Runs with PBEsol in VASP 6.6.1 determine at which biaxial strain in the (010) plane the in-plane stress of InAlSb2 (Cm) comes to -1.354 GPa, within 0.100 GPa. Results can be obtained for -1.5, -0.75, +0.75 and +1.5 %, but not for intermediate or other settings.

We start at -0.75 % and obtain -0.708 GPa.

Because more stretching needs more tensile stress, a value that is too high points to the next setting, -1.5 %. It gives -1.407 GPa.

The result is within tolerance, which ends the search after two runs.